A mean nearest-neighbour distance of 2.219 Å, within 0.001 Å, is targeted for Sc4InN5 (Immm) by varying the biaxial strain in the (100) plane. All runs were made in UPET with PET-OMat-S+D3(BJ). Calculations can be carried out at -0.75, 0, +0.75 and +1.5 % only.

Starting at 0 %, the result is 2.227 Å. The value so far is too high. Since stretching a crystal usually moves its atoms apart, the next run uses -0.75 %, which gives 2.220 Å. The result is close enough to the target of 2.219 Å, and two runs were needed in total.